Selection of crystals that contain nitrogen by formation energy

Among 12 crystals that contain nitrogen, one with a formation energy of -1.0054 eV/atom, within 0.0500 eV/atom, was sought. Candidates were calculated one after another with PBEsol, using VASP.

Earlier calculations had given the volume per atom for each candidate, listed in the table below.

\begin{tabular}{lrr}
\hline
candidate & structure & volume per atom (Å³) \\
\hline
AlGaAsN & P1 & 16.31 \\
BeInN & P2\_1/c & 13.18 \\
Mg2SiGeN4 & Pc & 11.20 \\
ZrSi5N8 & I-4 & 10.53 \\
GaInSb2N4 & Pm & 16.36 \\
Al3Ga2In3N8 & Pm & 12.43 \\
Hf2NbVN4 & P-1 & 10.61 \\
Sr3AsN & Pnma & 25.79 \\
CaScAgN2 & R3m & 14.65 \\
Nb8CN7 & C2/m & 10.47 \\
ZrHfW2N4 & P-6m2 & 10.87 \\
HfNbN2 & P4/mmm & 10.91 \\
\hline
\end{tabular}

For crystals that contain nitrogen, earlier results indicated that the formation energy was mostly higher where the volume per atom was larger. This rule guided the search.

1. First, Nb8CN7 was taken, giving a formation energy of -1.2779 eV/atom.
2. Since the value fell short of the target, the next candidate was Al3Ga2In3N8, with a larger volume per atom of 12.43 Å³. Its result was -0.6691 eV/atom.
3. The straight line through the last two points reached the target at a volume per atom near 11.35 Å³. The next candidate was therefore Mg2SiGeN4, whose volume per atom is 11.20 Å³. It gave -1.0140 eV/atom.

With this result the crystal sought was found, and no further candidates were calculated.